A target density among crystals of the Cu3Au type that contain aluminium

Calculations with PBEsol in the unnamed plane-wave code are used to find which of 9 crystals of the Cu3Au type that contain aluminium reaches a density of 2.3 g/cm³, within 0.2 g/cm³. We go through the candidates one by one.

The mean atomic mass is already known for every candidate. It is listed below.

| candidate | mean atomic mass (u) |
|---|---|
| AlCu3 | 54.41 |
| TiAl3 | 32.20 |
| Sc3Al | 40.46 |
| Al3Cu | 36.12 |
| AlCo3 | 50.95 |
| AlNi3 | 50.77 |
| LuAl3 | 63.98 |
| ScAl3 | 31.48 |
| LiAl3 | 21.97 |

A trend from earlier results guides the choice. Among crystals of the Cu3Au type that contain aluminium, those whose mean atomic mass is higher mostly have a density that is higher. We begin with ScAl3. Its density comes out as 3.1 g/cm³. The value is above the target. We therefore choose LiAl3, which has a lower mean atomic mass of 21.97 u, and obtain 2.3 g/cm³. This crystal meets the target of 2.3 g/cm³. The search took two runs.